# Finding the biaxial strain in the (001) plane that gives MnRh (CsCl type) a chosen strain normal to the plane

The biaxial strain in the (001) plane is varied for MnRh (CsCl type). The aim is a strain normal to the plane of -1.179 %, with a tolerance of 0.200 %. GPAW computes each run with PBEsol. The search is limited to the settings -2, -1, +1 and +2 %.

We start at -2 %. The result is 2.502 %. The value so far is too high. We know that a crystal that is stretched in a plane usually gets thinner across it. The next setting is therefore +1 %. It gives -1.164 %. That lies within the tolerance. The search took two runs.